**Search for the biaxial strain in the (0001) plane that gives Nb2AsC (P6_3/mmc) a target in-plane stress**

The biaxial strain in the (0001) plane is to be found at which Nb2AsC (P6_3/mmc) has an in-plane stress of -4.78 GPa, within 0.70 GPa. Calculations are done with PBEsol in the unnamed plane-wave code. No settings other than -2.4, -1.2, +1.2 and +2.4 % are available for runs.

The search begins at +2.4 %, which gives 7.78 GPa. So far the result is too high. It is known that more stretching needs more tensile stress. The next setting was therefore +1.2 %, which gave 3.84 GPa. A straight line through the two latest results meets the target at about -1.4 %. The setting -1.2 % is taken as nearest and gives -3.33 GPa. The direction was right, the step too short. The next run, at -2.4 %, gives -6.96 GPa. The search ends without a match. Between -2.4 % and -1.2 %, which are adjacent settings, the target of -4.78 GPa is crossed, but neither result is within the tolerance. Closest: -1.2 %, giving -3.33 GPa. By linear interpolation, the target would be reached at about -1.7 %.

A summary of every run is given below, in the order of execution.

```
strain (%)  in-plane stress (GPa)
2.4                          7.78
1.2                          3.84
-1.2                        -3.33
-2.4                        -6.96
```